# Pb2SeS (P4/mmm): band gap controlled by share of Pb replaced by Cd

For Pb2SeS (P4/mmm), the share of Pb replaced by Cd is sought at which the band gap comes to 0.51 eV (within 0.03 eV). The runs use r2SCAN in GPAW. Runs are possible only at the following settings: 0, 25, 50 and 75 %.

At 75 % the first run gives 0.00 eV.

Since the first run sat at one end of the range and came out too low, only the settings on the opposite side are left. 25 % is next and gives 0.29 eV.

The change was in the right direction but too small, so the next run is further on, at 0 %. It gives 0.50 eV.

This lies within the tolerance of the target, so no further run is needed. Total: three runs.